## The biaxial strain in the (001) plane at which SiC (zinc blende) reaches a chosen minimum direct gap

At which biaxial strain in the (001) plane does the minimum direct gap of SiC (zinc blende) come to 5.219 eV, within 0.020 eV? This is determined here with GLLB-SC calculations carried out in GPAW 26.7.0. Structural relaxation had been carried out with PBEsol before the properties were calculated. Only the settings 0, +1.5, +3 and +4.5 % are available for the runs.

As a starting point, a run at 0 % yields 5.608 eV. With the first run at an extreme setting and its value too high, all remaining choices lay on one side. Of these, +3 % was taken next. Its result was 5.333 eV. By a linear estimate from the two most recent runs, the target lies at about +4.2 %. The calculation at the nearest available setting, +4.5 %, gives 5.212 eV. This is close enough to the target to end the search, which took three runs in total.

All runs described in this section appear in the following table, listed in the sequence in which they were made.

```
strain (%)  minimum direct gap (eV)
0                             5.608
3                             5.333
4.5                           5.212
```